On the pressure required for a given lattice parameter a of YCd3 (Fm-3m)

Calculations with PBEsol, performed in VASP 6.6.1, are used to determine the pressure at which YCd3 (Fm-3m) attains a lattice parameter a of 6.9593 Å, to within 0.0060 Å. The set of settings at which calculations were possible is limited to 0, 1, 2, 3 and 4 GPa.

Calculated at 0 GPa, the value is 7.0480 Å. Given that the present result is too high, and given that pressure usually shortens the lattice parameters, the appropriate next setting is 1 GPa. It gives 7.0156 Å. Drawing a straight line through the two most recent results suggests about 2.7 GPa. The run is therefore made at 3 GPa, the nearest available setting, and yields 6.9571 Å. This value meets the target of 6.9593 Å within the tolerance, so no further runs are required.